The goal is to find the biaxial strain in the (001) plane at which the volume per atom for Zr2HfTiO8 (P-42m) comes to 10.84 Å³, within 0.02 Å³. I ran PBE calculations in VASP at several settings. For reference, the setup only allows runs at -1.5, -0.75, 0, +0.75 and +1.5 %.

I started at 0 % and got 11.03 Å³.

As the value is too high and stretching a crystal usually gives it more volume, the search shifts to -0.75 %. That run gave 10.94 Å³.

Going by a straight line through the previous two points, the target should be near -1.58 %. At -1.5 %, the nearest setting on offer, the result is 10.85 Å³.

This one is inside the tolerance, which ends the search.